### The effective electron mass of crystals that contain oxygen and the search for a target value

The question is which of 8 crystals that contain oxygen reaches an effective electron mass of 0.23 mₑ, with a tolerance of 0.05 mₑ. AM05 calculations in SIESTA 5.4.2 test one candidate at a time. The crystal structures were relaxed beforehand with r2SCAN. The table lists the minimum direct gap for each candidate, taken from earlier calculations.

| candidate | structure | minimum direct gap (eV) |
|---|---|---|
| TiSiO4 | P6_3mc | 4.048 |
| Zr3N2O3 | Cmc2_1 | 2.777 |
| CaZn2O3 | I4/mmm | 1.879 |
| Ba2HfTiO6 | Pmm2 | 2.652 |
| Ba2ZrTiO6 | Pmm2 | 2.683 |
| Ba3SrTa2O9 | P6_3/mmc | 3.813 |
| Sc2GaInO6 | R3 | 3.249 |
| CsLuTi2O6 | Amm2 | 2.973 |

For crystals that contain oxygen, earlier results show that the effective electron mass is mostly larger when the minimum direct gap is larger, so the next candidate is chosen with that in mind. The first candidate is Sc2GaInO6, and its effective electron mass comes out as 0.43 mₑ. Too high, so the search moves to a smaller minimum direct gap. CsLuTi2O6, at 2.973 eV, gives 1.69 mₑ. With CsLuTi2O6, the result moves away from the target despite its minimum direct gap. The rule of thumb is only a guide, and the search continues. Since the value is too high, CaZn2O3 follows, with its smaller minimum direct gap of 1.879 eV. The result is 0.21 mₑ. It is therefore the crystal that was sought, and no further candidates need checking.